Among 8 crystals that contain iron, one with a Debye temperature of 315.2 K, within 7.0 K, is sought. Each candidate gets its own PET-OMat-S calculation in UPET. From earlier calculations, volume per atom for each candidate is as follows.

| candidate | volume per atom (Å³) |
|---|---|
| MnFeNi5Pt (Pmm2) | 11.855 |
| FeCo (CsCl type) | 11.479 |
| MgZnFeNi (Pmm2) | 13.551 |
| Fe2Ni3Pd3 (Pm) | 12.866 |
| FeRuSb2O6 (R3) | 13.294 |
| CrFe10W (Cm) | 10.986 |
| MnFeW2 (P4/mmm) | 13.558 |
| Fe3SeO6 (R3) | 11.314 |

Earlier results for crystals that contain iron show that those with a larger volume per atom mostly have a lower Debye temperature. This guides the choice.

MnFeNi5Pt is calculated first and gives 432.1 K. Since the value is too high, FeRuSb2O6 is tried next for its larger volume per atom of 13.294 Å³. It gives 219.9 K. Linear estimate from the last two results: a volume per atom of about 12.648 Å³. Next is Fe2Ni3Pd3 (12.866 Å³), the closest left, with 339.2 K. Target 315.2 K not reached. The rule behind the search and the results to date point to a volume per atom between 12.866 Å³ and 13.294 Å³. No untried candidate lies there. The closest result came from Fe2Ni3Pd3, with 339.2 K.